Calculations with CP2K at the PBE+D3(BJ) level are employed to determine the biaxial strain in the (001) plane at which the strain normal to the plane of BAs (zinc blende) equals -0.7 % within 0.1 %. Because runs can be performed only at -3, -1.5, +1.5 and +3 %, the discussion that follows is confined to these settings.

The opening run is made at +3 % and returns -1.4 %. The result so far was too low, and since a crystal that is stretched in a plane usually gets thinner across it, the next run used -1.5 %, which gave 0.7 %. A linear estimate based on the two latest runs gives roughly +1.5 %, and the calculation at the closest available setting, +1.5 %, returns -0.7 %. This value is within the tolerance of the target, so no further runs were needed, and the search was complete after three runs.